### Al2NiRh (P4/mmm): density against pressure

Target: a density of 7.182 g/cm³ for Al2NiRh (P4/mmm), within 0.010 g/cm³. The pressure is varied in PBE runs with VASP 6.6.1. The only available settings are 0, 1.5, 3, 4.5 and 6 GPa.

At 1.5 GPa, the first run gives 7.019 g/cm³. The current result is too low. This points to 3 GPa, because pressure raises the density, and the run at 3 GPa gives 7.076 g/cm³. A straight line through the two latest runs hits the target at about 5.8 GPa. At 6 GPa, the nearest available setting, the result is 7.186 g/cm³. This meets the target of 7.182 g/cm³ within tolerance, and no further runs are needed.

Below are all runs from this page, in the order they were made.

| pressure (GPa) | density (g/cm³) |
|---|---|
| 1.5 | 7.019 |
| 3 | 7.076 |
| 6 | 7.186 |